# Finding a specified volume per atom among crystals of three elements

This protocol describes a search through 8 crystals of three elements for a volume per atom of 10.55 Å³, within 0.60 Å³. The candidates are calculated one by one with VASP 6.6.1 at the PBE level.

Each candidate is listed below with its mean atomic mass, which is known in advance.

```
candidate          mean atomic mass (u)
GaBiO3 (P6_3/mmc)                  65.3
Hf3Fe8W (P3m1)                     97.2
CsAuBr3 (C2/m)                    113.9
Fe5NiO8 (F-43m)                    33.3
SrSnS3 (Amm2)                      60.5
Cu3Se2S (P3m1)                     63.4
Zn5Co7C3 (Pmma)                    51.7
YAl8Cu4 (I4/mmm)                   43.0
```

Previous results for crystals of three elements suggest a rule we can use here: a higher mean atomic mass mostly comes with a larger volume per atom. We pick candidates accordingly. For SrSnS3, the first candidate, the volume per atom is 25.54 Å³. That is too high, so a crystal with a lower mean atomic mass is next: Fe5NiO8, with a mean atomic mass of 33.3 u. It gives 10.47 Å³. This value matches the target of 10.55 Å³, so the crystal is the one sought, and we stop here.